# Finding the pressure that gives TiC (rock salt) a wanted lattice parameter a

We want the lattice parameter a of TiC (rock salt) to be 4.263 Å, within 0.002 Å, and vary the pressure to get there. The calculations use GFN1-xTB in tblite 0.8.0. The available settings are 0, 3, 6 and 9 GPa. Runs at other values are not possible.

Run 1 is at 9 GPa. It gives 4.236 Å. The value so far is too low. Since pressure usually shortens the lattice parameters, the next setting should lie on the side that corrects this, so the next run uses 6 GPa. It gives 4.250 Å. Drawing a straight line through the last two points puts the target near 3.2 GPa. We run at 3 GPa, the closest setting, and get 4.264 Å. The result falls within the tolerance. No further runs are needed.